### Biaxial strain in the (0001) plane needed for a given band gap in ZnSnO3 (R32)

At what biaxial strain in the (0001) plane is the band gap of ZnSnO3 (R32) equal to 3.11 eV, within 0.01 eV? HSE06@PBE calculations in GPAW give the answer. Structures had been relaxed with PBEsol before these calculations. The search is limited to -2, -1, 0, +1 and +2 %, as runs at other settings are not possible.

The first run, at +1 %, gives 2.92 eV.

Too low. One point gives no direction, so the next run is at -1 %, with 3.06 eV.

The last two results, joined by a straight line, hit the target at about -1.7 %. A run at -2 %, the nearest setting, gives 3.11 eV.

That result is close enough to 3.11 eV. The search stops after three runs.